The aim here is to find the biaxial strain in the (001) plane at which Nb3W3C2N4 (Cm) has a density of 11.79 g/cm³, give or take 0.02 g/cm³. Each run uses r2SCAN in VASP 6.6.1. For this, the options are 0, +0.75, +1.5 and +2.25 %, with nothing outside that list.

The first run, at 0 %, gives 12.04 g/cm³. So far the result is too high, and stretching a crystal usually lowers its density. That points to +0.75 %, and the run there gives 11.92 g/cm³.

The last two runs, joined by a straight line, suggest about +1.56 %. At +1.5 %, the nearest setting on offer, the result is 11.80 g/cm³. That is within tolerance of the target, so the search stops here after three runs.